A search among crystals that contain lead for a prescribed formation energy

Which of 11 crystals that contain lead has a formation energy of −2.62 eV/atom, within 0.07 eV/atom? To answer this, the formation energy is calculated candidate by candidate at the PBE+U level using VASP. The candidates and their known values of the mean atomic mass are given in the following table.

```
candidate	structure	mean atomic mass (u)
NiAu10Pb3O12	C2	109.3
Eu2DyIn3Pb2	Cmcm	153.2
Mn4PbO8	C2/m	42.7
GdMg9Pb4	I4/mcm	86.1
Cr4PbO8	R-3m	41.8
Cr2Pb3O7	Cmc2_1	69.8
V3CrPb4O13	R3m	59.1
Eu2Rh3Pb5	Cmc2_1	164.9
VPbB3O7	Cmme	33.5
BaEuPbP2	Cmc2_1	111.7
MnPb2O3F	P4/nmm	76.6
```

Previous results for crystals that contain lead reveal a positive correlation: those with a higher mean atomic mass mostly exhibit a higher formation energy. This informs the order of evaluation. The search starts with MnPb2O3F, yielding −1.86 eV/atom. Since the result lies above the target, the next candidate should have a lower mean atomic mass. The choice is Mn4PbO8 (42.7 u), giving −1.72 eV/atom. For Mn4PbO8, the value departed from the target rather than approaching it, which shows that the mean atomic mass is not the sole factor. Further candidates are considered. With the value too high, a lower mean atomic mass is sought, and VPbB3O7 (33.5 u) is selected. It returns −2.59 eV/atom. As this matches the target within the tolerance, the crystal sought has been found and the search terminates.